At which biaxial strain in the (001) plane does Sr2AlPd2 (Fdd2) reach a volume per atom of 24.07 Å³, within 0.05 Å³? PBEsol calculations in GPAW 26.7.0 answer this. Only the settings -1, 0, +1 and +2 % are available for runs.

A first run at 0 % yields 23.97 Å³.

The value is too low. Since stretching a crystal usually gives it more volume, the next setting is +1 %, which gives 24.23 Å³. Between neighbouring settings 0 % and +1 % the result passes 24.07 Å³ without coming within the tolerance. Best: 0 %, 23.97 Å³. Interpolated estimate: about +0.4 %.